Which of 13 crystals that contain oxygen has a mean nearest-neighbour distance of 2.16 Å, within 0.01 Å? The candidates are calculated one by one with PET-OMat-S in UPET 0.3.1. The known mean atomic masses of the candidates are listed in the table below.

```
candidate           mean atomic mass (u)
TaAlGe2O6 (Fm-3m)                     45
Ba2ZnReO6 (Fm-3m)                     62
MgZn2O3 (I-4m2)                       34
ScAgSn2O6 (I-42m)                     49
NaAlO2 (R-3m)                         20
HfW2SnN4O4 (Cm)                       65
Sc2AlGaO6 (Cm)                        28
HfNbVMoO8 (Pmmm)                      46
BaCaZr2O6 (P4/mmm)                    46
Ba2YTaO6 (Fm-3m)                      64
SnO (C2/m)                            67
Lu2SeO2 (P-3m1)                       92
Ba2ZrVO6 (P4/mmm)                     51
```

The choice is guided by earlier results for crystals that contain oxygen, in which those with a higher mean atomic mass mostly also have a larger mean nearest-neighbour distance.

For Lu2SeO2, the first candidate, the calculated mean nearest-neighbour distance is 2.37 Å.

The result lies above the target. Moving to a lower mean atomic mass, the next candidate is Ba2ZnReO6, at 62 u, and it gives 2.16 Å.

Having reached the target after two runs, the search ends with this crystal.